Looking among 9 crystals of space group I4/mmm for a mean nearest-neighbour distance of 2.9486 Å within 0.0200 Å. Mean nearest-neighbour distance is calculated for one candidate at a time, with PW91 in SIESTA.

Mean atomic mass, already known, for each candidate:

```
candidate  mean atomic mass (u)
Be12Pt                     23.3
YPd2B2C                    55.9
BaSn2P2                    87.3
TaAl3                      65.5
HfTi2N3                    52.7
Y2Sc3N5                    38.3
VAl3                       33.0
Rb2HgF4                    63.9
BaCu2Se2                   84.5
```

Among crystals of space group I4/mmm, a higher mean atomic mass has mostly gone with a larger mean nearest-neighbour distance in earlier results. The choice follows this.

1. Beginning with YPd2B2C, the result is 1.9395 Å.
2. The value lies below the target, and a candidate with a higher mean atomic mass is taken: BaSn2P2 (87.3 u), which gives 2.9527 Å.

Done: BaSn2P2 gives 2.9527 Å, in two runs.